### Selecting the strain along [100] under uniaxial stress for a given density in MnFeGe2 (P2_1)

Calculations with PET-OMat-S in UPET 0.3.1 are used to find the strain along [100] under uniaxial stress at which the density of MnFeGe2 (P2_1) matches 8.004 g/cm³, with a tolerance of 0.006 g/cm³. Runs were possible at -1.6, -0.8, 0, +0.8 and +1.6 % only, and the discussion below is confined to these settings.

A first run is made at 0 %, yielding 8.063 g/cm³.

At +0.8 %, the calculation gives 8.033 g/cm³. This setting was selected because the preceding value was too high and because stretching a crystal usually lowers its density.

A linear estimate based on the last two runs places the target near +1.57 %. The closest setting that can be used is +1.6 %, and there the result is 8.003 g/cm³.

The result agrees with the target of 8.004 g/cm³ to within the tolerance, so no further runs are required.